Screening crystals that contain thallium for a crystal with a given minimum direct gap

Among 14 crystals that contain thallium, we look for one with a minimum direct gap of 2.85 eV, to within 0.20 eV. Calculations use HSE06@PBE in GPAW, one candidate per run. All structures used here come from a prior relaxation with PBE. For each candidate, the mean atomic mass is known in advance:

```
candidate,mean atomic mass (u)
TlBiSe2 (R-3m),142.83
Tl2IBr (P4/mmm),153.89
Cs2GaTlBr3F3 (R3m),83.66
LaLuTl2S4 (C2/m),106.36
Tl2CdSnTe4 (I-42m),143.78
GaTlTeS (Pm),108.44
NaTlI2 (P4/mmm),120.29
Tl2SnF6 (P-3m1),71.27
Tl3ICl2 (P-6m2),135.16
MgTlH3 (cubic perovskite),46.34
Cs4TlF5 (C2/m),83.10
GaInTl2Se4 (I-42m),113.65
LiTlBr2 (P4/mmm),92.78
Tl2SnPbI6 (P4/mmm),149.61
```

For crystals that contain thallium, earlier results show that the minimum direct gap is mostly smaller where the mean atomic mass is higher. We let this guide the search.

We start with Cs4TlF5. Its minimum direct gap comes out as 5.95 eV.

That result is too high, so a crystal with a higher mean atomic mass comes next: Tl2CdSnTe4, whose mean atomic mass is 143.78 u. It gives 1.02 eV.

A straight line through the last two results puts the target at a mean atomic mass of about 121.26 u. Of the remaining candidates, NaTlI2 comes closest, with 120.29 u, and gives 3.17 eV.

The value is above the target. A higher mean atomic mass is therefore sought, and Tl3ICl2 (135.16 u) is calculated next, giving 2.66 eV.

With 2.66 eV, Tl3ICl2 is close enough to 2.85 eV, and the search ends after four runs.